**Target band gap within a set of crystals that contain platinum**

This section searches 9 crystals that contain platinum for one with a band gap of 0.861 eV within 0.080 eV. Each candidate's band gap is calculated in turn with G0W0@PBEsol, using VASP. The geometries used here are not relaxed with the same method as the properties. They come from an earlier relaxation with r2SCAN. The mean atomic mass is already known for every candidate and is listed below.

```
candidate   structure  mean atomic mass (u)
PtRu        CsCl type                148.07
ZnPt3O6          Cmmm                 74.66
PtP2             Pa-3                 85.68
GaPt        CsCl type                132.40
AlPt        CsCl type                111.03
K2PtBr6         Fm-3m                 83.63
Rb2PtC2         P-3m1                 78.01
PtSnS4          P-4m2                 73.67
AlPt3      Cu3Au type                153.06
```

For crystals that contain platinum, previous results indicate that the band gap is mostly smaller where the mean atomic mass is higher, and the search makes use of this. The first candidate is GaPt, whose band gap comes out at 0.000 eV. This is too low, so a crystal with a lower mean atomic mass comes next: AlPt, whose mean atomic mass is 111.03 u. It gives 0.000 eV. The value falls short of the target, so the next candidate should have a lower mean atomic mass. PtP2, at 85.68 u, gives 1.674 eV. The search ends without a match. Judging by the results so far and the rule used to guide the search, the sought crystal should have a mean atomic mass between 85.68 u and 111.03 u, yet none of the untried candidates falls within that range. The closest result was that of PtP2, at 1.674 eV.